### Selection of a crystal by mean nearest-neighbour distance from crystals of space group C2/m

To find which of 14 crystals of space group C2/m reaches a mean nearest-neighbour distance of 2.310 Å to within 0.050 Å, candidates were calculated in turn using PBE as implemented in VASP. The following table lists the candidates with their previously known mean atomic masses.

| candidate | mean atomic mass (u) |
|---|---|
| Mg2SiSn2O8 | 34.01 |
| GaAuS2 | 82.70 |
| CrFeB8 | 19.43 |
| Sc2BN3 | 23.79 |
| Li5NbO5 | 18.87 |
| MgZn2Cd2Te5 | 101.79 |
| Sr2TaGaO6 | 52.19 |
| Ba2SrCdFe2O6 | 56.86 |
| Ca6InAu | 69.03 |
| Cu2P2O7 | 27.37 |
| MnSnAs2O8 | 37.62 |
| ScIn7N8 | 60.05 |
| ZrHf5N6 | 88.98 |
| LaLuO3 | 72.38 |

The choice was guided by earlier results for crystals of space group C2/m, in which a higher mean atomic mass usually accompanied a larger mean nearest-neighbour distance. Starting with MgZn2Cd2Te5, the calculation gives a mean nearest-neighbour distance of 2.901 Å. Since the value exceeds the target, the next candidate is ScIn7N8, whose mean atomic mass is lower at 60.05 u. Its result is 2.330 Å. This crystal is therefore the one that was sought, and the search ended there.